### Adjustment of biaxial strain in the (010) plane to reach the required volume per atom of GeSn3O8 (Pmmm)

The task is to determine the biaxial strain in the (010) plane that brings the volume per atom of GeSn3O8 (Pmmm) to 11.64 Å³ within 0.02 Å³. All runs use PBEsol in VASP. Only the settings -1, -0.5, 0, +0.5 and +1 % can be run.

The first run, at 0 %, gives 11.55 Å³. Value so far: too low. Known behaviour: stretching a crystal usually gives it more volume. Next setting: +0.5 %, result 11.64 Å³. The result meets the target of 11.64 Å³ within tolerance. The search ends after two runs.